Among 9 crystals that contain gallium, a crystal is sought whose effective electron mass equals 0.497 mₑ to within 0.010 mₑ. Candidates are calculated one after the other with rSCAN in GPAW. The crystal structures used here had previously been relaxed with r2SCAN. Earlier calculations provide the band gap for each candidate, as given in the following table.

```
candidate    structure  band gap (eV)
AlGaIn2As4       P-42m          0.711
Al2Ga2SbAs3       Pmm2          0.769
Al2Ga6AsP7        P3m1          1.618
AlGa3Sb2P2          Cm          0.412
Ga5As3P2          Imm2          1.441
GaF3              R-3c          5.913
Ga4SbAs3          Pmm2          0.486
Ga4In2As3P3         Cm          0.921
Ga2CdSe4           I-4          1.925
```

For crystals that contain gallium, earlier results indicate that the effective electron mass is mostly larger where the band gap is larger. The choice of the next candidate follows this. The first crystal calculated is Ga4SbAs3, with the result 0.039 mₑ. Since the value is too low, a candidate with a larger band gap follows, namely GaF3 with 5.913 eV. The calculation gives 0.501 mₑ. The result matches the target of 0.497 mₑ, so this is the crystal that was looked for.